Goal: a band gap of 0.964 eV (within 0.010 eV) for Mg2Zn3CdO6 (P3m1), reached by changing the biaxial strain in the (11-20) plane. Calculations were done with PBE in VASP. Calculations could be set up at -1, 0, +1 and +2 % and at no other settings.

We started at 0 %, which gave 1.182 eV. Too high. With only one point the direction was unclear, so we ran a second calculation at -1 %, which gave 1.214 eV.

Wrong direction. We switched to the other side with a run at +2 %, which gave 0.970 eV. This was close enough to 0.964 eV, which ended the search after three runs.

The runs described above are collected in the following table, in the order they were made.

| strain (%) | band gap (eV) |
|---|---|
| 0 | 1.182 |
| -1 | 1.214 |
| 2 | 0.970 |